## Searching crystals that contain copper for a chosen Fermi velocity

Among 16 crystals that contain copper, we calculate the Fermi velocity of one candidate at a time with PBEsol in VASP 6.6.1, looking for one within 0.3 ×10⁵ m/s of 7.8 ×10⁵ m/s.

The table below collects the volume per atom of each candidate, taken from earlier calculations.

| candidate | volume per atom (Å³) |
|---|---|
| InCu (P3m1) | 17.942 |
| AlGaCu (half-Heusler) | 15.537 |
| AlCuAg (R3m) | 14.504 |
| CuPtSb2 (P-3m1) | 19.845 |
| CuMo (P4/mmm) | 13.379 |
| CuAgPdSb (F-43m) | 16.356 |
| Cu2AgPt (R-3m) | 13.744 |
| AlCuIr (Pmmm) | 16.062 |
| GaCuRu (I4mm) | 12.921 |
| MnCu3 (Pmmm) | 11.773 |
| CoNiCuRu (F-43m) | 11.705 |
| TiCuPtW (P4mm) | 14.446 |
| AlNiCu (Pmmm) | 13.946 |
| LiCu (R-3m) | 12.261 |
| Co2CuAg (R3m) | 12.332 |
| CoCuAg (P3m1) | 12.967 |

Among crystals that contain copper, a larger volume per atom has mostly gone together with a higher Fermi velocity in earlier results. That helps decide which candidate to try.

Our first calculation, for CoNiCuRu, gives 1.4 ×10⁵ m/s.

That is too low, so the next pick has a larger volume per atom: CuAgPdSb, at 16.356 Å³. It gives 8.4 ×10⁵ m/s.

A linear estimate from the last two results points to a volume per atom near 15.957 Å³. Of those still untested, AlCuIr is closest at 16.062 Å³, and it comes out at 7.9 ×10⁵ m/s.

This crystal fits the target of 7.8 ×10⁵ m/s, and the search ends here.